## Selection of a crystal with a target bulk modulus from crystals that contain indium

This section describes a search among 9 crystals that contain indium for a bulk modulus of 52.3 GPa, with a tolerance of 5.0 GPa. Calculations are performed with r2SCAN+rVV10 in VASP, one candidate at a time.

The following table lists the formation energy of every candidate, as known from earlier calculations.

| candidate | structure | formation energy (eV/atom) |
|---|---|---|
| InN | wurtzite | -0.179 |
| InSiTe3 | P-31m | -0.293 |
| InN | NiAs type | 0.148 |
| InGeTe3 | P-31m | -0.263 |
| InBSbP | R3m | 0.039 |
| InAlSb2 | P-4m2 | -0.205 |
| InAs | wurtzite | -0.351 |
| InN | zinc blende | -0.166 |
| InSb | wurtzite | -0.192 |

For crystals that contain indium, it is known from earlier results that a higher formation energy is mostly accompanied by a higher bulk modulus. This trend is used to select the next candidate. The calculation of InSiTe3 is carried out first and gives 27.0 GPa. The last result falls short of the target. A candidate with a higher formation energy is therefore calculated: InAlSb2 (-0.205 eV/atom), which yields 51.7 GPa. The target is thereby met within the tolerance, and this crystal is taken as the one looked for.